The question was at which strain along [11-20] under uniaxial stress the minimum direct gap of AlN (wurtzite) reaches 3.926 eV, to within 0.010 eV. I've tried to answer it with PBE calculations in GPAW. We can run at -1, 0, +1 and +2 %, but not at anything in between or beyond those.

The first run, at 0 %, gave 4.003 eV.

Too high, then, though from one point there's no telling which way to go. I therefore did a second run at −1 %, which came out at 4.072 eV.

Going by a straight line through the two most recent runs, the target should lie near +1.1 %. I used the nearest available setting, +1 %, which gave 3.930 eV.

That falls within the tolerance, so no further runs were needed.